### Data on crystals of space group R-3m: selection by minimum direct gap

Among 8 crystals of space group R-3m, a crystal with a minimum direct gap of 3.477 eV, within 0.040 eV, is sought. Calculations with PBE0 in the unnamed plane-wave code are carried out for one candidate after another. The structures used here were obtained beforehand by relaxation with PBE. Below, the mean atomic mass, already known for every candidate, is listed.

| candidate | mean atomic mass (u) |
|---|---|
| ScInN2 | 46.9 |
| MgS2 | 29.5 |
| Sc3InN4 | 38.2 |
| GeC | 42.3 |
| Mg3ZnO4 | 25.3 |
| Sc3BN4 | 25.2 |
| HfGeN2 | 69.8 |
| ZrGeN2 | 48.0 |

The choice was guided by earlier results for crystals of space group R-3m, in which the minimum direct gap is mostly smaller where the mean atomic mass is higher.

The search begins with Mg3ZnO4, which gives 5.649 eV. Since the value is too high, a candidate with a higher mean atomic mass is chosen. HfGeN2 (69.8 u) gives 2.331 eV. Since the value is too low, a candidate with a lower mean atomic mass is chosen. ZrGeN2 (48.0 u) gives 2.465 eV. A crystal with a lower mean atomic mass is required, as the last value is too low. MgS2, whose mean atomic mass is 29.5 u, yields 2.867 eV. The search was stopped after four runs. A mean atomic mass between 25.3 u and 29.5 u is expected for the wanted crystal, as inferred from the results collected and from the rule followed in the search. None of the candidates left untried lies in that interval. Of the crystals computed, MgS2 came closest, with 2.867 eV.